Candidates from 12 crystals that contain niobium are calculated one by one with PBEsol in VASP until one has a formation energy of −1.295 eV/atom within 0.090 eV/atom.

Values of volume per atom for all candidates, taken from earlier calculations, are as follows.

```
candidate	volume per atom (Å³)
TaNb7P8 (Fmm2)	15.56
Nb3Al4Co3Cu2 (C222)	13.90
NaNbO3 (Amm2)	12.35
ZrHfNb2O8 (I-42m)	10.61
NbV2WO8 (Imm2)	10.68
Ca2NbSnO6 (P4/mmm)	12.93
Ta3Nb3Si2 (R32)	16.26
TaNb2N3 (P-62m)	10.59
NbNi3 (Pmmn)	11.88
TiNbSiGe (Pmm2)	15.48
NbAl2Ni (I-4m2)	14.40
Hf2Nb3N5 (R-3m)	10.82
```

For crystals that contain niobium, earlier results indicate that the formation energy is mostly higher where the volume per atom is larger. This guides the choice.

For the first candidate, TaNb7P8, the formation energy is −1.083 eV/atom. Since the result is too high, we turn to a smaller volume per atom and take TiNbSiGe (15.48 Å³). It gives −0.473 eV/atom. The result for TiNbSiGe runs against the rule of thumb and lies further from the target, so more than the volume per atom matters. We continue. A smaller volume per atom should lower the result, so Nb3Al4Co3Cu2 (13.90 Å³) is calculated next, giving −0.023 eV/atom. Contrary to the rule of thumb, the result moved away from the target with Nb3Al4Co3Cu2. Factors other than the volume per atom play a role, and we go on. A smaller volume per atom should lower the result, so NbNi3 (11.88 Å³) is calculated next, giving −0.333 eV/atom. The value exceeds the target, so TaNb2N3, with a smaller volume per atom of 10.59 Å³, comes next and gives −1.255 eV/atom. It is thus the crystal sought, identified after five runs.